Screening of crystals of space group P4/mmm that contain nitrogen by elastic constant C33

Among 8 crystals of space group P4/mmm that contain nitrogen, the aim is to find one whose elastic constant C33 equals 318.57 GPa to within 3.00 GPa. Candidates are calculated one after another with PET-OMat-S+D3(BJ) in UPET 0.3.1. For each candidate, the formation energy is known from earlier calculations and is given below.

| candidate | formation energy (eV/atom) |
|---|---|
| ScAl2InN4 | -0.9741 |
| YSc2AlN4 | -1.7499 |
| Sc5InN6 | -1.7398 |
| Al2GaInN4 | -0.5547 |
| YSc5N6 | -2.0609 |
| Sc2AlInN4 | -1.2640 |
| Sc2AlGaN4 | -1.3378 |
| ScInN2 | -0.9447 |

For crystals of space group P4/mmm that contain nitrogen, earlier results indicate that the formation energy and the elastic constant C33 mostly move in opposite directions: a higher formation energy tends to accompany a smaller value of elastic constant C33. The choice of candidates follows this.

The first candidate is Sc2AlGaN4, with an elastic constant C33 of 363.55 GPa. Because the result is too high, Al2GaInN4 is calculated next. Its formation energy of -0.5547 eV/atom is higher, and it yields 314.02 GPa. This result is too low, so the next candidate has a lower formation energy: ScInN2, with -0.9447 eV/atom. It gives 300.65 GPa. With ScInN2, the result moved away from the target. The formation energy is therefore not all that counts, and further candidates are needed. To raise the value, the next candidate is Sc2AlInN4, with a lower formation energy of -1.2640 eV/atom. Its result is 320.44 GPa. This crystal matches the target 318.57 GPa, so the search stops here after four runs.